The question is at which pressure the minimum direct gap of BAsO4 (I-4) reaches 4.822 eV, within 0.005 eV. I answered it with calculations using PBEsol in VASP. Keep in mind that calculations could only be done for 0, 2.5, 5 and 10 GPa.

A first run at 5 GPa yields 4.793 eV. To see which way to go from a value that is too low, a second run at 10 GPa is needed. It gives 4.744 eV. Drawing a straight line through the last two points puts the target near 2.0 GPa. At 2.5 GPa, the closest setting available, the result is 4.820 eV. Close enough: the result is within tolerance, and three runs were needed in total.